The aim of this search is the pressure that brings the mean nearest-neighbour distance of Ge2Sb2Te5 (P-3m1) to 2.96 Å within 0.01 Å. All runs use LDA in CP2K. I can only run calculations at the following settings: 0, 1, 2, 3 and 4 GPa.

I started at 4 GPa, which gives 2.91 Å. The value so far was too low. Since pressure usually brings the atoms closer together, I moved to 3 GPa, on the side this points to, and obtained 2.92 Å.

On a linear estimate through the last two runs, the target lies at about -1.0 GPa. I used 0 GPa, the nearest available, and obtained 2.96 Å. This result lies within the tolerance, and I ended the search at this point.